## Progress on adjusting share of Sn replaced by Si to bring the band gap of SnO2 (rutile) to a target value

For SnO2 (rutile), the task is to tune the share of Sn replaced by Si until the band gap is 0.5 eV, within 0.2 eV. Each setting is calculated with PBE in ABINIT. The calculations can be done at 0, 25, 50, 75 and 100 % and at no other settings.

The first run, at 100 %, gives 5.1 eV.

The first run already used the setting at the end of the range, and its value came out too high. Only settings on one side remain, so the next run used 75 %, which gave 3.3 eV.

A linear estimate from the two most recent runs gives about 36 %. The nearest available setting is 25 %, which yields 1.1 eV.

The last two runs define a straight line that crosses the target at about 11 %. At 0 %, the closest setting we can use, the result is 0.6 eV.

This result is inside the tolerance, so the search is complete.